Objective: find the biaxial strain in the (001) plane at which the minimum direct gap of HfNiGe (half-Heusler) reaches 1.074 eV within 0.010 eV. Each run is a PBE calculation in CP2K 2026.2. Runs are available only at the following settings: -3.6, -2.4, -1.2 and 0 %.

The initial calculation at -1.2 % yields 1.220 eV. Result too high. To establish the direction, the next run is at 0 %: 1.278 eV. Assuming a linear dependence between the last two runs gives -4.2 %. The closest setting available, -3.6 %, yields 1.075 eV. The search is terminated: the tolerance is satisfied after three runs.